**The biaxial strain in the (0001) plane that gives Ga2In2SeS3 (P3m1) a chosen band gap**

At which biaxial strain in the (0001) plane does the band gap of Ga2In2SeS3 (P3m1) come to 0.67 eV, within 0.01 eV? Calculations with PBE+D3(BJ) in VASP 6.6.1 answer this. Runs are possible at 0, +0.5, +1 and +1.5 % only.

The first run, at 0 %, gives 0.85 eV.

The first result, from a setting at the end of the range, lies above the target. The remaining settings all lie on one side, and the search picks +1 % from them. This run returns 0.67 eV. The search stops at +1 %, which gives 0.67 eV and so meets the target. It needed two runs.